Search among crystals that contain tellurium for a given effective hole mass

Target: an effective hole mass of 0.91 mₑ, within 0.06 mₑ, among 9 crystals that contain tellurium. Each candidate is calculated in turn with WC in GPAW. Structures were relaxed beforehand with r2SCAN, not with the method used here. Known band gap of the candidates, from previous calculations:

| candidate | band gap (eV) |
|---|---|
| Cd4Te3Se (Pmm2) | 0.4 |
| Ti3Ag2P6TeO24 (R3) | 2.1 |
| Ga4Te2Se3S (Cm) | 1.7 |
| KTeCN (Pbcm) | 2.8 |
| Cd2Pb2Te3Se (P3m1) | 1.1 |
| AlGaAg2Te4 (I-4) | 0.6 |
| GeSnTeSe (R3m) | 0.3 |
| Mg4Te3Se (P-4m2) | 2.1 |
| Ca4Te3Se (P-4m2) | 2.4 |

The choice was guided by earlier results for crystals that contain tellurium: where the band gap is larger, the effective hole mass is mostly larger as well.

1. For GeSnTeSe, taken first, the effective hole mass is 0.21 mₑ.
2. The result is too low, so a crystal with a larger band gap is taken next: Cd2Pb2Te3Se, with 1.1 eV. It gives 0.94 mₑ.

With 0.94 mₑ, Cd2Pb2Te3Se meets the target. This took two runs.